# The band gap of crystals of three elements: looking for a target value

The target is a band gap of 1.98 eV, within 0.10 eV, among 13 crystals of three elements. Calculations with HSEsol in VASP were done for one candidate at a time. Before these calculations, the structures were relaxed using a different method, PBEsol.

For each candidate, the known mean atomic mass is shown in the table below.

| candidate | structure | mean atomic mass (u) |
|---|---|---|
| YbIn2Sb2 | P-3m1 | 129.2 |
| NaAlTe2 | I4/mcm | 76.3 |
| Si3GeC4 | Cm | 25.6 |
| MnCdTe2 | P-3m1 | 105.6 |
| Zn4SeS3 | P-43m | 54.6 |
| LaVO3 | cubic perovskite | 47.6 |
| GaInN2 | P-4m2 | 53.1 |
| RbLaSe2 | R-3m | 95.6 |
| K4SeS | P4/mmm | 44.6 |
| Ga3InSb4 | P-43m | 101.4 |
| GeSnTe4 | I-4 | 117.0 |
| HfSiC2 | P6_3mc | 57.6 |
| Sc2SO2 | P6_3/mmc | 30.8 |

Among crystals of three elements, previous results show that the band gap is mostly smaller where the mean atomic mass is higher, so the choice was guided by the mean atomic mass. For the first candidate, Si3GeC4, the band gap is 3.10 eV. As this is too high, a crystal with a higher mean atomic mass was needed, and Zn4SeS3, at 54.6 u, gives 2.98 eV. The value is above the target, so the next candidate has a higher mean atomic mass. This is NaAlTe2 (76.3 u), which gives 1.92 eV. This is close enough to 1.98 eV to meet the tolerance, so this crystal is the one that was wanted.